# Finding a target Young's modulus in crystals that contain indium

Which of 14 crystals that contain indium has a Young's modulus of 242.1 GPa, within 6.0 GPa? We calculate the Young's modulus one candidate at a time with MACE-MPA-0 in MACE. Earlier calculations give the formation energy of each candidate. They are listed below.

| candidate | structure | formation energy (eV/atom) |
|---|---|---|
| Ti12AlIn3N4 | Im-3m | −0.94 |
| In2CuSbSe2 | I-4m2 | −0.31 |
| Ga2InBiO6 | P-3m1 | −1.73 |
| Al3In2Sb4As | R3m | −0.15 |
| In3CoCu | P3m1 | 0.01 |
| GaInAg2S4 | I-42m | −0.47 |
| AlGa3InAs4N | Cm | −0.28 |
| In4Cu | Ccce | 0.01 |
| Al2Ga3InP6 | C2 | −0.45 |
| Y4InN5 | R-3m | −1.34 |
| ScGaIn6O12 | R3 | −1.98 |
| Ga3In3As4P2 | C222 | −0.29 |
| In5SbAs4 | R3m | −0.21 |
| AlGa5In2As8 | Cm | −0.32 |

For crystals that contain indium, those with a higher formation energy mostly have a lower Young's modulus. We use this to choose the next candidate. The search begins with In3CoCu. The result is 99.4 GPa. Since the result is too low, the next candidate has a lower formation energy: Y4InN5, at −1.34 eV/atom, giving 243.4 GPa. This crystal is the one we were looking for.